Using PBEsol in the unnamed plane-wave code, we look for the biaxial strain in the (001) plane that brings the strain normal to the plane of VCoSi (Pnma) to −1.1 %, with a tolerance of 0.2 %. The available settings are limited to -3, -1.5, +1.5 and +3 %.

We start at +3 % and get −2.1 %. Our current value is too low, and a crystal that is stretched in a plane usually gets thinner across it. The search therefore moves to −1.5 %, which gives 1.2 %. A linear estimate from the last two runs points to about +1.6 %. The nearest setting we can use is +1.5 %, and it gives −1.1 %. This is close enough to the target, and no further runs are needed.